Which biaxial strain in the (001) plane gives Zr5HfC3N3 (Cm) a volume per atom of 11.919 Å³? The tolerance is 0.030 Å³. Runs with r2SCAN in VASP 6.6.1 settle this. The permitted settings are -3.6, -2.4, -1.2 and 0 %. Runs at other settings are not possible.

Starting at 0 % gives a value of 12.484 Å³. It is known that stretching a crystal usually gives it more volume. The value reached so far is too high. The next run therefore uses −1.2 %. Its result is 12.289 Å³. The last two runs define a straight line. It meets the target at about −3.5 %. At −3.6 %, the nearest setting, the value is 11.902 Å³. This value counts as a match for the target of 11.919 Å³. The search ends here.